### Which pressure brings the density of KLaHfNbO6 (F-43m) to a set value?

Which pressure gives KLaHfNbO6 (F-43m) a density of 6.86 g/cm³, to within 0.01 g/cm³? Runs with PET-MAD-S 1.6 in UPET 0.3.1 settle the question. Only the settings 0, 1.5, 3 and 4.5 GPa are available for runs.

Run one uses 0 GPa and returns 6.75 g/cm³. The current value is too low. From physics we know that pressure raises the density, so 1.5 GPa is the sensible next choice. It yields 6.81 g/cm³. From a linear estimate, the target lies at about 2.8 GPa. You run the nearest setting, 3 GPa, which gives 6.86 g/cm³. That meets the target within the tolerance. The search ends here, after three runs.

For reference, the table below repeats each run from this section in the order in which it was performed.

```
pressure (GPa)  density (g/cm³)
0                          6.75
1.5                        6.81
3                          6.86
```